**Choosing the strain along [11-20] under uniaxial stress at which NbWTe2S2 (P3m1) attains a required density**

This section looks for the strain along [11-20] under uniaxial stress at which the density of NbWTe2S2 (P3m1) comes to 7.31 g/cm³ (to within 0.01 g/cm³). The calculations use rev-vdW-DF2 in CP2K 2026.2. Runs are possible at -3, -2, -1 and 0 % and at no other settings.

A first calculation at 0 % yields 7.23 g/cm³. The value so far is too low. Since stretching a crystal usually lowers its density, the next setting to try is −1 %, which gives 7.27 g/cm³. Drawing a straight line through the last two results, we expect the target at about −2.0 %. The nearest setting we can use is −2 %. It gives 7.31 g/cm³. That meets the target: at −2 % the result is 7.31 g/cm³, found after three runs.